Biaxial strain in the (001) plane as a means of fixing the volume per atom of MgZnO2 (P4/mmm)

The question is at which biaxial strain in the (001) plane the volume per atom of MgZnO2 (P4/mmm) comes to 9.43 Å³ to within 0.02 Å³. It is answered by calculations with PBEsol in GPAW 26.7.0. The available settings are limited to -1.2, 0, +1.2 and +2.4 %, and each run uses one of these.

The first run is made at +2.4 % and gives 9.83 Å³. The current result is too high. It is known that stretching a crystal usually gives it more volume, so the search moves to +1.2 %, where the value is 9.69 Å³.

A straight line through the last two runs reaches the target at about -1.0 %. The nearest available setting is -1.2 %, which gives 9.42 Å³. With this result inside the tolerance, the search is concluded.